At which pressure does the volume per atom of C (P6_3/mmc) come to 5.622 Å³, give or take 0.005 Å³? We answer this with LCBOP runs in LAMMPS. The available settings are limited to 0, 2, 4, 6 and 8 GPa, and the answer must be sought among these.

Run 1 at 0 GPa gives 5.673 Å³. 4 GPa is the next setting to try, since the current value is too high and pressure lowers the volume per atom. It comes out at 5.622 Å³. That is within the tolerance, so the search stops here after two runs.